For KTaO3 (cubic perovskite), the isotropic strain is varied until the pressure comes within 0.9 GPa of 15.5 GPa. All runs use PBE in the unnamed code. No setting other than -3, -2.4, -1.8, -1.2 and -0.6 % is open for a run.

At -3 %, the first result is 21.1 GPa. The last result was too high. The choice of the next setting follows from the fact that compressing the lattice raises the pressure. That setting is -2.4 %. It yields 16.1 GPa. This lies close enough to the target of 15.5 GPa. The search stops after two runs.